### Finding a crystal with a given transverse speed of sound among crystals of space group Pmm2 that contain tungsten

We want to find, among 12 crystals of space group Pmm2 that contain tungsten, one with a transverse speed of sound of 2.56 km/s, give or take 0.05 km/s. Candidates are calculated one after another with MACE-MPA-0 in MACE.

From previous calculations, the mean nearest-neighbour distance of each candidate is as follows.

```
candidate  mean nearest-neighbour distance (Å)
VWCN                                    2.1182
PtIrW2                                  2.7476
NbW2MoC4                                2.1968
TaWCN                                   2.1966
PtIrRuW                                 2.7179
NbPtIrW                                 2.7649
Co7W                                    2.4690
TiWC2                                   2.1775
WMoN2                                   2.1625
TaPtIrW                                 2.7744
Ta2WMoP4                                2.4574
HfNbW2C4                                2.2014
```

The choice is guided by earlier results for crystals of space group Pmm2 that contain tungsten, in which candidates with a larger mean nearest-neighbour distance mostly have a lower transverse speed of sound.

A first calculation, for TiWC2, yields a transverse speed of sound of 3.65 km/s. This is above the target, so we move to a crystal with a larger mean nearest-neighbour distance, namely PtIrW2 (2.7476 Å), which gives 2.79 km/s. Since the value is too high, a crystal with a larger mean nearest-neighbour distance comes next. That is TaPtIrW, at 2.7744 Å, and it yields 2.40 km/s. Too low, then, so we look for a smaller mean nearest-neighbour distance and pick NbPtIrW (2.7649 Å). The result is 2.68 km/s. The results gathered so far, together with the search rule, narrow the mean nearest-neighbour distance of the wanted crystal to between 2.7649 Å and 2.7744 Å. As there are no untried candidates in that range, the search ends here. The closest we got was NbPtIrW's value of 2.68 km/s.